# Finding a crystal with a set Young's modulus among crystals that contain molybdenum

This search covers 12 crystals that contain molybdenum. It looks for a Young's modulus of 393.41 GPa, within 10.00 GPa. Each run is a MACE-MPA-0 calculation in MACE for a single candidate.

The following table gives the volume per atom of the candidates. These values come from earlier calculations.

```
candidate     structure  volume per atom (Å³)
Zr3Ta3Mo2Si4       Amm2                 16.69
TiTaMo2            Cmm2                 16.58
TiMo3N4        P6_3/mmc                  9.98
Co4Ni5Mo3        P4/mmm                 11.76
NiPtMo2            P2/m                 14.53
Ti2Nb2MoC5         R-3m                 10.73
ZrMoN2         P6_3/mmc                 11.14
WMo2Si6            Immm                 13.55
Ta2WMoSi8          C222                 13.87
Ba2MoGeO6        P4/mmm                 13.49
ZrMoN2             R-3m                 11.31
HfMoSi4          P4/mmm                 14.36
```

For crystals that contain molybdenum, earlier results link the volume per atom to the Young's modulus. A larger volume per atom mostly means a lower Young's modulus. Candidates are chosen accordingly.

1. The first candidate is Zr3Ta3Mo2Si4. Its Young's modulus comes out as 243.25 GPa.
2. Too low. The next pick is Ta2WMoSi8, whose volume per atom is smaller, at 13.87 Å³. It gives 391.33 GPa.

This is the crystal looked for. The search concludes.